# Picking a crystal from crystals with the zinc-blende structure by its minimum direct gap

In this example we had 8 crystals with the zinc-blende structure and wanted to find one with a minimum direct gap of 8.622 eV, within 0.100 eV. We calculated the minimum direct gap with LDA in VASP 6.6.1, one candidate at a time. We did not relax the structures in this step. They had already been relaxed with PBE.

The table below lists the mean atomic mass of each candidate, which was already known before the search.

```
candidate  mean atomic mass (u)
CdS                        72.2
BP                         20.9
SiC                        20.0
SiGe                       50.4
BN                         12.4
GaN                        41.9
AlN                        20.5
InP                        72.9
```

Among crystals with the zinc-blende structure, a higher mean atomic mass had mostly gone together with a smaller minimum direct gap in earlier results. This pattern helped us decide which candidate to try.

We started with BP. Its minimum direct gap was 3.372 eV.

We were below the target. Following the rule of thumb, we tried BN, whose mean atomic mass of 12.4 u is lower. The result was 8.661 eV.

This was the crystal we had been looking for, so the search stopped here.